This study seeks the pressure that brings the mean nearest-neighbour distance of SrSnS3 (R3m) to 2.744 Å, within 0.002 Å, by means of PET-OMat-S calculations with UPET. Runs could be performed exclusively at 0, 1, 2 and 3 GPa, and no intermediate settings were considered.

At 0 GPa, the first result is 2.771 Å.

The current value is too high. As pressure usually brings the atoms closer together, the appropriate next setting is 1 GPa, for which the calculation returned 2.760 Å.

A linear estimate based on the last two runs places the target near 2.5 GPa. The closest available setting is 2 GPa, which yields 2.750 Å.

A straight line through the last two runs reaches the target at approximately 2.6 GPa. The nearest available setting, 3 GPa, gives 2.740 Å.

No available setting meets the target of 2.744 Å within the tolerance. The adjacent settings 2 GPa and 3 GPa bracket it, and the nearer result is that of 3 GPa, namely 2.740 Å. A straight line between the two results would reach the target near 2.6 GPa.

A summary of all runs, arranged in the order in which they were made, is provided below.

| pressure (GPa) | mean nearest-neighbour distance (Å) |
|---|---|
| 0 | 2.771 |
| 1 | 2.760 |
| 2 | 2.750 |
| 3 | 2.740 |